**Tuning the transverse strain of MnGeO3 (R-3) through the strain along [0001] under uniaxial stress**

Here is our question. At which strain along [0001] under uniaxial stress does the transverse strain of MnGeO3 (R-3) reach −0.20 %, within 0.04 %? We answer it with PET-OMat-S calculations in UPET 0.3.1. Keep in mind that only a few settings are available. They are -2, -1, +1 and +2 %.

First we try −1 %. We obtain 0.20 %. The current value is too high. Here the physics helps, since a crystal that is stretched in one direction usually shrinks across it. The next setting is therefore +2 %. It gives −0.37 %. Let us use a straight line through the last two results. It suggests about +1.1 %. The closest setting we can run is +1 %. The result there is −0.19 %. This value lies within the tolerance. The search ends after three runs.